Here is a search problem. For CrN (rock salt), at which biaxial strain in the (001) plane does the maximum atomic spin moment come to 1.74 μB within 0.02 μB? The runs use LDA in VASP 6.6.1. Only the settings -2.4, -1.2, 0, +1.2 and +2.4 % are open to us, so we work with these.

The first run, at 0 %, gives 1.68 μB.

The value is below the target, but a single run does not show the direction. A second run at -1.2 % gives 1.59 μB.

Using a linear estimate through the last two points gives about +0.8 %. The nearest setting is +1.2 %, and there the value is 1.75 μB.

This meets the target of 1.74 μB within the tolerance, which took three runs in all.